# Screening of films that contain gallium for a wanted ionisation energy

Among 11 films that contain gallium, one with an ionisation energy of 6.712 eV, within 0.070 eV, is sought. The ionisation energy is calculated for one candidate after another with HSE06@PBE in GPAW. Structures relaxed previously with PBE were used for these calculations. Earlier calculations give the following values of the band gap for the candidates.

| candidate | crystal structure | film | band gap (eV) |
|---|---|---|---|
| AlGaS3(001) | C2/m | 20.6 Å | 2.310 |
| Ga2InN3(010) | Imm2 | 5.0 Å | 1.915 |
| Ga5AsP4(100) | Imm2 | 7.9 Å | 1.910 |
| Al5GaN6(10-10) | P31m | 9.4 Å | 4.032 |
| GaN(110) | zinc blende | 8.0 Å | 2.552 |
| Al2Ga2PN3(110) | Fmm2 | 9.5 Å | 1.701 |
| AlGaIn2P4(11-20) | P3m1 | 6.1 Å | 1.849 |
| AlGaInAs3(11-20) | P3m1 | 6.2 Å | 1.018 |
| AlGa2Sb2As(100) | Imm2 | 8.6 Å | 1.039 |
| Ga2SbP(110) | – | 9 Å, P at the surface | 0.758 |
| GaBP2(11-20) | P3m1 | 7.1 Å | 1.660 |

Among films that contain gallium, a higher ionisation energy is mostly seen where the band gap is larger, according to earlier results. This guides the selection. An ionisation energy of 7.198 eV is obtained for the first candidate, AlGaS3(001). This is too high, so a crystal with a smaller band gap is taken next: Al2Ga2PN3(110), with 1.701 eV. It gives 5.046 eV. From a linear estimate through the last two results, the target corresponds to a band gap of about 2.172 eV. The closest remaining candidate is Ga2InN3(010), with 1.915 eV, which yields 6.671 eV. This crystal is therefore the one sought, and the search is ended.